Searching films with (100) faces for one with the wanted ionisation energy

I went looking among 11 films with (100) faces for one with an ionisation energy of 5.47 eV (tolerance 0.10 eV), running GPAW 26.7.0 with local orbitals with PBE on one candidate after another. The structures themselves come from an earlier relaxation with PBEsol. Earlier calculations give the band gap for each candidate, as follows:

| candidate | crystal structure | film | band gap (eV) |
|---|---|---|---|
| HfTiO4(100) | C2 | 7.3 Å | 3.06 |
| TeO2(100) | P4_32_12 | 9.6 Å | 2.63 |
| ZrHfSe4(100) | I-4m2 | 10.5 Å | 0.44 |
| Al3SbAs2(100) | Imm2 | 6.2 Å | 0.15 |
| Ga3As2P(100) | Imm2 | 5.9 Å | 0.28 |
| MgZnO2(100) | Pmn2_1 | 6.5 Å | 2.23 |
| MgZnHgTe3(100) | Imm2 | 6.7 Å | 1.36 |
| GeO2(100) | P4_12_12 | 5.0 Å | 3.70 |
| Cu2GeSe3(100) | Imm2 | 4.0 Å | 0.57 |
| SiGeO4(100) | Pmn2_1 | 7.0 Å | 0.95 |
| VBS4(100) | I-4 | 5.1 Å | 0.42 |

The choice was guided by earlier results on films with (100) faces: those with a larger band gap mostly also have a higher ionisation energy. I began with ZrHfSe4(100) and found an ionisation energy of 5.70 eV. That was too high. I tried Al3SbAs2(100) next, with a band gap of 0.15 eV, which is smaller, and found 5.05 eV. From a linear estimate based on the last two results, the target should be near a band gap of 0.34 eV. The closest remaining candidate is Ga3As2P(100), at 0.28 eV, which gave 5.05 eV. Too low. Next I took VBS4(100), whose band gap is larger (0.42 eV), and got 5.69 eV. The search has come up empty. From what I have computed so far, and from the rule that steered the search, the band gap of the crystal we are after ought to lie between 0.28 eV and 0.42 eV. None of the untried candidates has a value there. For VBS4(100) I found 5.69 eV, which is the closest result.